Calculations with PBE in VASP were run for Ti2V2WC5 (R3m) to find the biaxial strain in the (0001) plane giving a density of 7.27 g/cm³, within 0.01 g/cm³. The available settings were 0, +0.8, +1.6 and +2.4 %, and no runs were made at other values.

Starting at 0 %, the calculation returned 7.51 g/cm³.

The value at that point was too high. Since stretching a crystal usually lowers its density, the next run used +0.8 %, which gave 7.43 g/cm³.

Drawing a straight line through the last two results gave about +2.40 % for the target. The run at +2.4 %, the nearest possible setting, gave 7.27 g/cm³.

With this result inside the tolerance, the search was complete after three runs.